The question was at which biaxial strain in the (11-20) plane the volume per atom of KSrCO3F (P-6m2) reached 17.143 Å³, within 0.030 Å³. We answered it with PBE calculations in SIESTA 5.4.2. We could run the calculations at 0, +1, +2 and +3 % and at no other settings.

A first run at 0 % came out at 16.691 Å³.

We had a value that was too low. The physics was clear: stretching a crystal usually gives it more volume. So +2 % came next. Its result was 17.148 Å³.

This was within the tolerance. The search stopped.

The runs, interpolated, put exactly 17.143 Å³ at about +1.98 %.